Pressure needed for a given minimum direct gap in Si3SnO8 (C2)

This search looks for the pressure at which the minimum direct gap of Si3SnO8 (C2) comes to 3.232 eV, to within 0.010 eV. PBEsol calculations, run in VASP. Only 0, 3, 6 and 9 GPa are open for calculation.

The starting run, at 0 GPa, yields 3.517 eV.

Too high on the first run, which already used an extreme setting. The search can only continue on the opposite side. 6 GPa gives 3.264 eV.

The last step helped but fell short. Going on to 9 GPa gives 3.227 eV.

At 9 GPa the result, 3.227 eV, meets the target of 3.232 eV.

The table below lists every run from this entry in order of execution.

\begin{tabular}{lr}
\hline
pressure (GPa) & minimum direct gap (eV) \\
\hline
0 & 3.517 \\
6 & 3.264 \\
9 & 3.227 \\
\hline
\end{tabular}